Screening of crystals of space group I4_1/amd for a target density of states near the Fermi level

Among 11 crystals of space group I4_1/amd, a crystal with a density of states near the Fermi level of 0.348 states/eV per atom (tolerance 0.020 states/eV per atom) was sought. Each candidate was calculated in turn with PBE in CP2K. Values of mean nearest-neighbour distance for all candidates, taken from previous calculations, were as follows.

| candidate | mean nearest-neighbour distance (Å) |
|---|---|
| Si | 2.495 |
| Ti2N | 2.053 |
| W2N | 2.111 |
| IrO2 | 1.995 |
| Ta2N | 2.153 |
| SrSi2 | 2.618 |
| NbO2 | 2.020 |
| TiNbN2 | 2.139 |
| Mo2N | 2.097 |
| RuO2 | 1.991 |
| VO2 | 1.929 |

Among crystals of space group I4_1/amd, earlier data showed mean nearest-neighbour distance and density of states near the Fermi level mostly moving in opposite directions: a larger mean nearest-neighbour distance usually meant a lower density of states near the Fermi level. Candidates were picked accordingly.

Run one was done for IrO2 and gave 0.620 states/eV per atom. Since the value exceeded the target, Si was chosen for its larger mean nearest-neighbour distance of 2.495 Å. The result was 0.349 states/eV per atom. This crystal fulfilled the target, 0.348 states/eV per atom, and the search ended after two runs.